Using GPAW with PBEsol, runs for Ge (diamond) at different values of strain along [110] under uniaxial stress are made until the mean nearest-neighbour distance comes within 0.001 Å of 2.463 Å. Of all possible settings, only -3.6, -2.4, -1.2 and 0 % can be used in a run.

A first run is made at -2.4 % and gives 2.444 Å.
Result too low at this point. It is known that stretching a crystal usually moves its atoms apart. Following that, -1.2 % was tried and gave 2.453 Å.
Drawing a straight line through the two latest results puts the target at about +0.1 %, so 0 % is used as the nearest available setting. Result: 2.463 Å.
This meets the tolerance. Search finished.

The table below collects every run so far, in order of execution.

```json
[
  {"strain (%)": -2.4, "mean nearest-neighbour distance (Å)": 2.444},
  {"strain (%)": -1.2, "mean nearest-neighbour distance (Å)": 2.453},
  {"strain (%)": 0, "mean nearest-neighbour distance (Å)": 2.463}
]
```